Which share of Cu replaced by Au gives CsZrCuN2 (P-4m2) a density of 6.47 g/cm³, within 0.08 g/cm³? We find out by calculation with PBEsol in Quantum ESPRESSO. Only the settings 0, 33.3, 66.7 and 100 % are open to us.

The starting point is 0 %. There the value is 5.44 g/cm³.

The search starts at the edge of the range of settings. That first value is already too low. So every remaining candidate lies on one side. Next comes 66.7 %. The result is 6.52 g/cm³. The result is close enough to 6.47 g/cm³. The search is complete after two runs.